Problem: which of 11 crystals of three elements has a net spin moment per atom of 0.41 μB, within 0.07 μB? We calculate the net spin moment per atom one candidate at a time, with r2SCAN in VASP. The geometries used here come from an earlier relaxation with PBEsol.

We already know the density of states near the Fermi level for every candidate from earlier calculations. They are collected in the following table.

```
candidate         structure  DOS within 0.2 eV of the Fermi level (states/eV per atom)
Fe2CoNi5               Pmmm                                                      0.427
FeNiPd                 Imm2                                                      0.577
RuPbO3     cubic perovskite                                                      0.270
Fe2CoPd               P-6m2                                                      0.931
Mn3Cd2Fe3             P-6m2                                                      0.678
CoNiSi                 Amm2                                                      0.603
Co2NiRh                Pmm2                                                      0.636
CrSnO3                  R3c                                                      0.416
CsFe2As2             I4/mmm                                                      0.593
LaMn2Si2             I4/mmm                                                      0.577
FeNiB                  Fmmm                                                      0.573
```

Earlier results for crystals of three elements show a trend. Those with a higher density of states near the Fermi level mostly have a larger net spin moment per atom. We use this to guide the choice.

First we take Fe2CoNi5. Its net spin moment per atom is 1.40 μB. The last result lies above the target. We pick RuPbO3, since its density of states near the Fermi level of 0.270 states/eV per atom is lower. Its result is 0.43 μB. This lies within the tolerance. The search therefore stops at this crystal.